We want to find which of 10 crystals that contain germanium has a formation energy of -0.45 eV/atom, within 0.10 eV/atom. We calculate the formation energy for one candidate at a time with MACE-MPA-0 in MACE.

Each candidate's volume per atom is known from earlier calculations. The values are as follows.

```json
[
  {"candidate": "ZrTa2GeO8 (P-4m2)", "volume per atom (Å³)": 11.5},
  {"candidate": "Zn2GeO4 (I-42d)", "volume per atom (Å³)": 12.6},
  {"candidate": "Zr3GeO8 (P-43m)", "volume per atom (Å³)": 11.2},
  {"candidate": "CaGeBN (P4/nmm)", "volume per atom (Å³)": 13.8},
  {"candidate": "Ir4SiGe (P-6m2)", "volume per atom (Å³)": 14.2},
  {"candidate": "Si7Ge5 (Cm)", "volume per atom (Å³)": 21.5},
  {"candidate": "NiPdPt2Si2Ge2 (Pm)", "volume per atom (Å³)": 15.2},
  {"candidate": "Ge2Sn2Te3Se (P4/mmm)", "volume per atom (Å³)": 28.7},
  {"candidate": "Nb4SiGe2Sn3 (Imm2)", "volume per atom (Å³)": 21.1},
  {"candidate": "Ti3NbSi2Ge2 (Pmmm)", "volume per atom (Å³)": 15.8}
]
```

Among crystals that contain germanium, a larger volume per atom mostly goes with a higher formation energy, according to earlier results. This guides which candidate I pick next.

The first candidate is Si7Ge5, and its formation energy is 0.01 eV/atom.

To bring the result down, we look for a crystal with a smaller volume per atom. Nb4SiGe2Sn3, at 21.1 Å³, gives 0.03 eV/atom.

Against the rule of thumb, Nb4SiGe2Sn3 takes us further from the target. The volume per atom alone does not decide the outcome, and we go on. Because the result is too high, we move to a smaller volume per atom and choose Ti3NbSi2Ge2 (15.8 Å³). Its result is -0.44 eV/atom.

The search stops here, after three runs, because this crystal meets the target closely enough.